## A search of crystals of space group Pmm2 for a given density

Exercise: which of 11 crystals of space group Pmm2 has a density of 5.42 g/cm³, within 0.30 g/cm³? The density is calculated one candidate at a time with MS2 in VASP 6.6.1.

The table lists the known mean atomic mass of every candidate.

| candidate | mean atomic mass (u) |
|---|---|
| Al2InP3 | 44 |
| MgHgTeSe | 108 |
| Al2Ga2PN3 | 33 |
| Al2B2PN3 | 19 |
| ScNbPb2O6 | 65 |
| ZrSiC2 | 36 |
| AlIn7As8 | 89 |
| Hf2TeN | 125 |
| GaInSbN | 80 |
| ScHf2Nb | 124 |
| Ti2NbMoSi4 | 50 |

The choice is guided by a trend seen in earlier results for crystals of space group Pmm2: a higher mean atomic mass mostly comes with a higher density. A first calculation, for ScHf2Nb, yields a density of 9.74 g/cm³. The value exceeds the target, so the choice moves to a lower mean atomic mass. ScNbPb2O6 (65 u) gives 7.77 g/cm³. The result exceeds the target. We therefore choose Al2Ga2PN3, whose mean atomic mass is lower (33 u), and obtain 4.35 g/cm³. The line through the two most recent results reaches the target near a mean atomic mass of 43 u. We take Al2InP3 (44 u) and obtain 3.29 g/cm³. Contrary to the expected trend, Al2InP3 lies further from the target. The mean atomic mass alone does not decide the outcome, and we proceed. As the result is below the target, the next candidate should have a higher mean atomic mass. Ti2NbMoSi4, at 50 u, comes out at 5.53 g/cm³. The condition is satisfied, and the search is complete after five runs.